# Searching crystals of space group P3m1 for a chosen minimum direct gap

Task: among 10 crystals of space group P3m1, find one whose minimum direct gap is 1.778 eV, within 0.100 eV. The minimum direct gap comes from AM05 calculations in SIESTA 5.4.2, done one at a time. For each candidate, the volume per atom is already known from previous calculations. The table lists these values.

```
candidate    volume per atom (Å³)
InBN2                        10.5
AlGa5N6                      11.3
Li3LaAsP                     18.3
GaBN2                         8.6
AlGaInAs3                    24.9
BeCd3Te2Se2                  28.8
ZnSiN2                       10.5
YGaN2                        14.7
AlBN2                         8.2
Zn5Hg3S8                     21.9
```

The search relies on a trend seen in earlier results for crystals of space group P3m1. Those with a larger volume per atom mostly have a smaller minimum direct gap.

1. For a start, Li3LaAsP is taken. Its minimum direct gap is 0.780 eV.
2. The result is below the target. A crystal with a smaller volume per atom is next, YGaN2 at 14.7 Å³, and it gives 1.609 eV.
3. The value lies below the target, so the next candidate needs a smaller volume per atom. AlGa5N6, with 11.3 Å³, gives 2.194 eV.

Given the rule of the search and the results of three runs, the wanted volume per atom should be between 11.3 Å³ and 14.7 Å³. No candidate that has not yet been tried has a value in that span, so the search ends without a match. The best result was 1.609 eV, for YGaN2.